**What biaxial strain in the (010) plane gives Mn3Cd2O8 (C2/m) the in-plane stress we want?**

At which biaxial strain in the (010) plane does the in-plane stress of Mn3Cd2O8 (C2/m) reach 4.134 GPa, give or take 0.900 GPa? Calculations with LDA in GPAW 26.7.0 can answer that. The choice is limited to the settings that can actually be calculated, namely -3, -1.5, +1.5 and +3 %.

The search opens at -3 %, with a result of -9.632 GPa. The value so far is too low. Since more stretching needs more tensile stress, the next setting to try is -1.5 %, which gives -4.761 GPa. On a straight line through the last two points, the target sits at about +1.2 %. The closest setting available is +1.5 %, with a result of 4.544 GPa. With this result inside the tolerance, the search is complete after three runs.